We searched for the share of S replaced by Se that brought the density of states near the Fermi level of Cu3AsS4 (P-43m) to 0.419 states/eV per atom, to within 0.005 states/eV per atom, using r2SCAN+D4 calculations in the unnamed plane-wave code. Only a fixed set of settings was available for the simulations: 0, 25, 50, 75 and 100 %.

The first run, at 0 %, gave 0.325 states/eV per atom.
The first run had used the setting at one end of the range, and its value came out too low. That left only settings on one side, so the next run used 25 %, which gave 0.361 states/eV per atom.
A straight line through the last two runs reached the target at about 65 %. The nearest available setting was 75 %, which gave 0.407 states/eV per atom.
The change was in the right direction but too small, so 100 % was tried next and gave 0.419 states/eV per atom.
The search stopped at 100 %, where the value of 0.419 states/eV per atom met the target. It had taken four runs.